This search covers 14 crystals that contain germanium. The target minimum direct gap is 2.254 eV, within 0.200 eV. Candidates are calculated one after the other with mBJ in VASP. These calculations start from structures relaxed with another method, PBE. The table gives the known mean atomic mass of each candidate.

```
candidate	structure	mean atomic mass (u)
Hf5GeN8	I-4	76.9
Zn2SiGeN4	Pc	35.9
Mg2TiGeO6	R3	26.5
Si2Ge3PbN8	Pm	42.4
TiGeO3	Amm2	33.7
SiGeO4	P-42_1m	27.5
Si3Ge5	Cm	55.9
SiGeN2O	P2_1	28.9
TiGe2N4	R3m	35.6
TiZn2GeO6	R3	34.7
GeTe	rock salt	100.1
Si3GeO8	C2	23.7
SiGeO4	P2	27.5
Ge2SiN4	R3m	32.8
```

Earlier data on crystals that contain germanium: mean atomic mass and minimum direct gap mostly move in opposite directions. So a higher mean atomic mass points to a smaller minimum direct gap. This guides the selection.

1. First candidate: SiGeN2O. Its minimum direct gap comes out at 5.271 eV.
2. This is too high. The next choice is Si3Ge5, whose mean atomic mass is higher, at 55.9 u. It gives 0.703 eV.
3. A straight line through the last two results puts the target at a mean atomic mass of about 46.7 u. Closest among those left is Si2Ge3PbN8 (42.4 u), which gives 2.197 eV.

The result is within the tolerance. This crystal is the answer. The search took three runs.